Calculations with SevenNet-l3i5 in SevenNet 0.13.0 were used to locate the strain along [111] under uniaxial stress at which the density of W (Pm-3n) came to 18.511 g/cm³, within 0.007 g/cm³. Only the settings -2, -1, 0, +1 and +2 % were available for the calculations.

We started at 0 % and obtained 18.542 g/cm³.
It is known that stretching a crystal usually lowers its density. As the current value was too high, +2 % was tried next and yielded 18.468 g/cm³.
Drawing a straight line through the last two points gave an estimate of about +0.8 %. The nearest available setting was +1 %, which gave 18.506 g/cm³.
With this value within the tolerance, the search ended.